To find which of 12 films with (010) faces has a minimum direct gap of 0.52 eV within 0.10 eV, calculations with PBEsol in VASP were carried out candidate by candidate. The candidates are listed below together with their mean nearest-neighbour distance, as determined in earlier calculations.

```
candidate         crystal structure    film  mean nearest-neighbour distance (Å)
Pb2TeS(010)                    C2/m  17.6 Å                                2.864
Ga2AsN(010)                      Cm  10.7 Å                                2.047
Ga3AsP2(010)                   Imm2  17.5 Å                                2.360
Cs2BrClO6(010)                   Cm   9.6 Å                                1.896
Sn2Sb2Te4Se(010)                 Cm  12.2 Å                                2.839
Ga2InAsP2(010)                   Cm   6.0 Å                                2.387
GaIn2As2P(010)                 Imm2   4.2 Å                                2.468
Al2InP3(010)                   Imm2  11.9 Å                                2.376
ZrHfO4(010)                  P2_1/c   9.7 Å                                1.999
GaIn2As3(010)                    Cc  19.0 Å                                2.508
Al5SbAs2P2(010)                Imm2   4.0 Å                                2.379
Ta2O5(010)                     Pmmn  13.0 Å                                1.928
```

For films with (010) faces, earlier results indicate that the minimum direct gap is mostly smaller where the mean nearest-neighbour distance is larger. This was taken into account when the candidates were chosen.

A value of 0.86 eV was obtained for the first candidate, Ga2InAsP2(010). The target having been exceeded, GaIn2As2P(010) was chosen for its larger mean nearest-neighbour distance of 2.468 Å. Its calculation gave 0.97 eV. Contrary to expectation, the result for GaIn2As2P(010) lies further from the target, so the mean nearest-neighbour distance alone is not decisive. Further candidates were then calculated. A crystal with a larger mean nearest-neighbour distance was needed after this high value, and GaIn2As3(010), at 2.508 Å, was calculated, giving 0.45 eV. The result matches the target of 0.52 eV, and the search among the crystals was ended.